Which of the crystals that contain antimony has the wanted Young's modulus

Here 13 crystals that contain antimony are searched for a Young's modulus of 78.9 GPa, within 7.0 GPa. AM05 runs in SIESTA take them one after another. The formation energy of every candidate is known from earlier calculations and listed below.

| candidate | formation energy (eV/atom) |
|---|---|
| YSb (rock salt) | -1.206 |
| Ga2InSb3 (Imm2) | -0.126 |
| K2TaSbO6 (Fm-3m) | -2.077 |
| LiLaCdSb2 (Pmmm) | -0.599 |
| GaIn2Sb3 (P3m1) | -0.107 |
| TaAg2SbO6 (R-3) | -1.399 |
| Li2TaSbO6 (R-3) | -2.110 |
| SnSb (rock salt) | -0.013 |
| GaCu6Sb (Pmm2) | -0.006 |
| InCu2Sb (P-6m2) | 0.068 |
| In4Sb3P (P-43m) | -0.106 |
| Ta2SbPS2 (Cm) | -0.651 |
| AlGaSbAs (P3m1) | -0.231 |

For crystals that contain antimony, a higher formation energy has mostly come with a lower Young's modulus in earlier results, and the choice uses this.

1. The first candidate is Ta2SbPS2. Its Young's modulus comes out as 106.2 GPa.
2. Too high. A crystal with a higher formation energy comes next: AlGaSbAs, at -0.231 eV/atom. It gives 88.4 GPa.
3. Joining the last two results by a straight line points to a formation energy of roughly -0.007 eV/atom. GaCu6Sb lies nearest with -0.006 eV/atom and yields 134.2 GPa.
4. The result for GaCu6Sb moved away from the target, against the rule of thumb. Formation energy is not all that counts. To bring the value down, the next candidate has a higher formation energy: InCu2Sb (0.068 eV/atom). It returns 82.6 GPa.

This is the crystal that was looked for.